Among 12 crystals of space group P-6m2, the one with a Fermi velocity of 7.1 ×10⁵ m/s, within 0.2 ×10⁵ m/s, was sought. The Fermi velocity was calculated for one candidate at a time with LDA in VASP 6.6.1.

The following table gives the mean nearest-neighbour distance of the candidates, taken from earlier calculations.

```
candidate  mean nearest-neighbour distance (Å)
HfTiN2                                    2.15
HfWN2                                     2.18
HfNbCN                                    2.14
CdCuPF                                    2.24
Cu2AuSn                                   2.49
SnPbBi2                                   3.05
MgCuO2                                    1.99
MgSiN2                                    1.84
TiVGe2                                    2.59
NiCu2Sn                                   2.38
ZrTiGe2                                   2.73
SnPbP2                                    2.70
```

Earlier results for crystals of space group P-6m2 show that those with a larger mean nearest-neighbour distance mostly have a higher Fermi velocity. This relation was used to guide the choice of candidates. For MgSiN2, the first candidate, the calculation gave 2.1 ×10⁵ m/s. This result is too low, so a candidate with a larger mean nearest-neighbour distance was taken next: TiVGe2, with a mean nearest-neighbour distance of 2.59 Å. It gave 4.0 ×10⁵ m/s. As the value fell short of the target, SnPbBi2, whose mean nearest-neighbour distance is larger at 3.05 Å, was calculated next and gave 7.2 ×10⁵ m/s. The result matches the target of 7.1 ×10⁵ m/s, and the search among the crystals was ended.